The question here is at which strain along [001] under uniaxial stress the volume per atom of Ni2Pd3PtSi3 (Amm2) comes within 0.005 Å³ of 13.033 Å³. I answered it with PET-OMAD-S calculations in UPET. Calculations are possible at -2, -1, 0, +1 and +2 % only, and at no other setting.

The first run, at 0 %, gives 12.980 Å³. So far the value is too low. Since stretching a crystal usually gives it more volume, I moved to +2 %, which gives 13.030 Å³. The result meets the target of 13.033 Å³ within the tolerance, so the search ends after two runs.